**Searching crystals of space group P-4m2 for a crystal with a chosen transverse speed of sound**

Calculations with PBEsol in VASP, one candidate at a time, are used to find which of 10 crystals of space group P-4m2 has a transverse speed of sound of 3.276 km/s, allowing 0.040 km/s. Each candidate comes with a known mean atomic mass, collected in the table below.

| candidate | mean atomic mass (u) |
|---|---|
| TiSnC2 | 47.6 |
| Al3CuAs2Se2 | 56.5 |
| ZnCuS2 | 48.3 |
| AlIn3Sb4 | 107.3 |
| Al3GaSb4 | 79.7 |
| MgScInC2 | 41.6 |
| Mg2NiAgSb2 | 76.4 |
| Li2Ga2SiGe | 42.3 |
| BeHgS2 | 68.4 |
| Si7Ge | 33.7 |

Among crystals of space group P-4m2, the mean atomic mass and the transverse speed of sound tend to move in opposite directions in earlier results, so a higher mean atomic mass points to a lower transverse speed of sound. This helps decide where to look.

1. First in line is Al3CuAs2Se2, with a calculated transverse speed of sound of 2.801 km/s.
2. That is too low, so the next candidate should have a lower mean atomic mass: Li2Ga2SiGe, with 42.3 u. It gives 3.259 km/s.

This result is close enough to the target of 3.276 km/s, which makes this crystal the one sought.